The maximum zone-centre phonon frequency without LO shift of crystals of space group Pm and selection of a candidate with the target value

Which of 12 crystals of space group Pm has a maximum zone-centre phonon frequency without LO shift of 1009 cm⁻¹, within 30 cm⁻¹, was determined by calculating the maximum zone-centre phonon frequency without LO shift of the candidates one by one with PBE+D3(BJ) in the unnamed code. Below, the mean nearest-neighbour distance known from earlier calculations is tabulated for each of the candidates.

```
candidate	mean nearest-neighbour distance (Å)
SbAs3Te3Se3	2.7183
Zr2TeSeS2	2.6277
WMoSe2S2	2.4456
WSeS	2.4490
CrMoO6	1.6671
Bi3SbTe3Se3	2.9186
ZnSnF6	1.9502
GaIn3Se3S	2.5416
Sc3SbTe3Se3	2.7358
TiPtSe2S2	2.4164
CrWO6	1.6812
Mo4Te3Se5	2.5744
```

Candidates were selected with the help of earlier results for crystals of space group Pm, which show that a larger mean nearest-neighbour distance mostly coincides with a lower maximum zone-centre phonon frequency without LO shift.

Initially, ZnSnF6 was calculated, and its maximum zone-centre phonon frequency without LO shift was found to be 581 cm⁻¹.

As the value was too low, CrMoO6 was taken next because of its smaller mean nearest-neighbour distance of 1.6671 Å. A value of 1027 cm⁻¹ was obtained.

Agreement within the tolerance was thereby obtained, and the search among the crystals was ended after two runs.